### Setting the volume per atom of ScInN2 (R-3m) by biaxial strain in the (0001) plane

The aim here is to find the biaxial strain in the (0001) plane at which ScInN2 (R-3m) has a volume per atom of 12.28 Å³, give or take 0.03 Å³. Each run uses PET-OMat-S in UPET. For this, the options are 0, +1.2, +2.4 and +3.6 %, with nothing outside that list.

We start at +2.4 %, which gives 12.71 Å³. So far the result is too high, and stretching a crystal usually gives it more volume. That points to 0 %, and the run there gives 12.28 Å³. This is close enough to 12.28 Å³, and the search ends.